## A target band gap among crystals that contain calcium

We want to find, among 9 crystals that contain calcium, a crystal whose band gap is 7.196 eV, allowing 0.200 eV. The band gap is calculated for one candidate after another with r2SCAN0 in VASP 6.6.1. Before these calculations, the structures had been relaxed with a different method, HSE06.

Each candidate's mean atomic mass is known in advance. Here they are.

```
candidate     structure  mean atomic mass (u)
CaH2           fluorite                 14.03
Ca4H7F            P-43m                 15.53
Ca4H3F5           P-43m                 21.53
CaHF       half-Heusler                 20.03
CaC2           P4_2/mnm                 21.37
Ca5Mg3C16          Fmmm                 19.40
Ca3Mg5C16          Fmmm                 18.08
BaCaSnO4         Cmc2_1                 51.44
CaF2           fluorite                 26.02
```

We are guided by earlier results for crystals that contain calcium, in which those with a higher mean atomic mass mostly show a larger band gap.

The first candidate is CaH2, and its band gap comes out as 2.030 eV. Too low. The next candidate, CaF2, has a higher mean atomic mass of 26.02 u and gives 10.451 eV. The straight line through the two most recent results meets the target at a mean atomic mass near 21.39 u. So CaC2 is next, at 21.37 u, and it gives 4.175 eV. A straight line through the last two results puts the target at a mean atomic mass of about 23.61 u. Of the remaining candidates, Ca4H3F5 comes nearest (21.53 u), and it gives 7.376 eV. The calculation for Ca4H3F5 gives 7.376 eV, close enough to 7.196 eV, and we stop after four runs.